Target: a mean nearest-neighbour distance of 1.9950 Å, give or take 0.0500 Å. Candidates: 15 crystals of three elements. Method: SCAN in VASP, one crystal per run. The mean atomic mass is known for all candidates. Here it is:

| candidate | mean atomic mass (u) |
|---|---|
| Nb2MoO8 (Cmm2) | 37.3 |
| Si5Sn2Pb (P-42m) | 73.1 |
| Ga2AsP (R3m) | 61.3 |
| TiAl5Co (P4/mmm) | 34.5 |
| KPbBr3 (Pnma) | 97.2 |
| TiCrC (R3m) | 37.3 |
| InCuAg2 (P3m1) | 98.5 |
| Pb4Se3S (Pmmm) | 137.2 |
| LaYF6 (P2/m) | 42.7 |
| Rb2TiCl6 (Fm-3m) | 47.9 |
| Hf2CdAg (P4mm) | 144.3 |
| Al2GaN3 (P3m1) | 27.6 |
| Si5GeSn2 (Cmm2) | 56.3 |
| RuWO4 (Cmmm) | 58.2 |
| TaNb2N3 (R32) | 68.1 |

Earlier results for crystals of three elements show that those with a higher mean atomic mass mostly have a larger mean nearest-neighbour distance. That guides the choice here.

Hf2CdAg first. Its mean nearest-neighbour distance is 2.9441 Å. Above target. Next is RuWO4, with a lower mean atomic mass of 58.2 u. Result: 1.9542 Å. So this is the crystal we were looking for.